Finding the biaxial strain in the (0001) plane at which SnS2 (CdI2 type) reaches a chosen elastic constant C12

This part asks at which biaxial strain in the (0001) plane the elastic constant C12 of SnS2 (CdI2 type) comes to 28.9 GPa, with a tolerance of 0.5 GPa. To answer this, calculations were run with PBE+D3(BJ) in Quantum ESPRESSO. Only a fixed set of settings is available for the runs, namely -1.6, -0.8, 0, +0.8 and +1.6 %.

The search starts at 0 %, where the result is 32.9 GPa. Because the result is too high and the direction is not yet known, a second run is made at -0.8 %. This gives 35.5 GPa.

A linear estimate from the last two runs gives about +1.23 %. The next run is therefore made at +1.6 %, the nearest available setting, and gives 28.9 GPa. Since this lies within the tolerance, no further runs are needed.